Problem: determine the share of Pb replaced by Pd that gives LaPb3 (Cu3Au type) a bulk modulus of 41.29 GPa ± 8.00 GPa. Method: PET-OMAD-S, as run in UPET 0.3.1. For this question, the available settings are 0, 33.3, 66.7 and 100 % only.

A first calculation at 33.3 % gives 64.18 GPa.

The value is above the target. Since a single point gives no direction, a second run follows at 100 %. It gives 234.86 GPa.

The value moved away from the target, so the direction is reversed. At 0 % the result is 44.54 GPa.

Since this value is within the tolerance, no further run is needed. In total, the search took three runs.